The task is to find which of 11 crystals of three elements has a formation energy of -2.31 eV/atom, within 0.10 eV/atom. The formation energy is calculated for one candidate at a time, with SevenNet-l3i5+D3(BJ) in SevenNet.

Earlier calculations provide the volume per atom for each of the candidates, which we collect in the table below.

```json
[
  {"candidate": "Na2HF (P4/mmm)", "volume per atom (Å³)": 12.60},
  {"candidate": "Ba3Ta2O8 (R-3m)", "volume per atom (Å³)": 17.75},
  {"candidate": "NaLi7O4 (Cm)", "volume per atom (Å³)": 8.63},
  {"candidate": "CuScO2 (R-3m)", "volume per atom (Å³)": 12.70},
  {"candidate": "Mg2B2O5 (P-1)", "volume per atom (Å³)": 9.59},
  {"candidate": "Hf2N2O (P2/c)", "volume per atom (Å³)": 12.40},
  {"candidate": "MgZn3S4 (Pmn2_1)", "volume per atom (Å³)": 20.17},
  {"candidate": "SrTiO3 (R3m)", "volume per atom (Å³)": 12.04},
  {"candidate": "Ga3InSe4 (P3m1)", "volume per atom (Å³)": 25.70},
  {"candidate": "YAlN2 (P-6m2)", "volume per atom (Å³)": 13.91},
  {"candidate": "MgCdTe2 (I-42d)", "volume per atom (Å³)": 33.81}
]
```

Among crystals of three elements, a larger volume per atom has mostly gone together with a higher formation energy in earlier results. This trend, which we apply only within crystals of three elements, guides our choice.

Beginning with Mg2B2O5, we find a formation energy of -2.69 eV/atom. As this falls short, the next choice is Na2HF, whose volume per atom of 12.60 Å³ is larger, and its result is -1.54 eV/atom. The linear estimate from the last two results is a volume per atom of roughly 10.58 Å³. Among those left, SrTiO3, at 12.04 Å³, is nearest, and its calculation gives -3.24 eV/atom. The value is too low. A larger volume per atom should help, so we take Hf2N2O, whose volume per atom is 12.40 Å³, and obtain -2.28 eV/atom. This crystal satisfies the target of -2.31 eV/atom, which ends the search.